Finding which of the 14 crystals that contain tin has a band gap of 3.333 eV, within 0.200 eV, meant calculating the candidates one after the other, which I did with HSEsol in VASP. I should add that the structures used here had already been relaxed with PBE. The mean atomic mass was known beforehand for all candidates, and I have listed it in the table below.

```
candidate,structure,mean atomic mass (u)
Sr3SnO,Pm-3m,80
Yb3SnO,Pm-3m,131
SrTiSnPbO6,P4/nmm,56
BaZrSnPbO6,F-43m,65
TiSnPb2O6,P4mm,68
Ge3Sn7Pb2,P3m1,122
TaSnS2,P6_3/mmc,91
SnO2,P4_2/mnm,50
Cs2SnPbI5Cl,Pmmm,126
Ba3Ti2SnO9,Cm,51
HfZn2SnO6,R3,52
Ti2SiSnO8,I-4m2,31
Ge5SnN8,Pm,42
BaSnF4,P2_1,55
```

For crystals that contain tin, earlier results show the mean atomic mass and band gap mostly move in opposite directions: where the mean atomic mass is higher, the band gap is mostly smaller. That guided the choice.

The search began with Ge3Sn7Pb2, at 0.000 eV.

That is too low, so next I took a crystal with a lower mean atomic mass: BaZrSnPbO6, whose mean atomic mass is 65 u. It gave 4.336 eV.

The last two results, joined by a straight line, point to a mean atomic mass of about 78 u. Among the remaining crystals Sr3SnO is closest, with 80 u, and it gave 0.174 eV.

A linear estimate from the last two results gives a mean atomic mass of roughly 69 u, so I took TiSnPb2O6, the nearest of those left at 68 u, and got 3.243 eV.

That matches 3.333 eV, so this crystal is the one the search was after.